Finding the strain along [010] under uniaxial stress at which VCrSe2 (C2/m) reaches a chosen volume per atom

This part asks at which strain along [010] under uniaxial stress the volume per atom of VCrSe2 (C2/m) comes to 18.18 Å³, with a tolerance of 0.02 Å³. To answer this, calculations were run with PBE in VASP. Only a fixed set of settings is available for the runs, namely -2.4, -1.2, 0, +1.2 and +2.4 %.

The search starts at 0 %, where the result is 18.09 Å³. Because stretching a crystal usually gives it more volume, and the value at this point is too low, it makes sense to move to +1.2 %. This run gave 18.18 Å³. The result is within the tolerance, so the search is complete after two runs.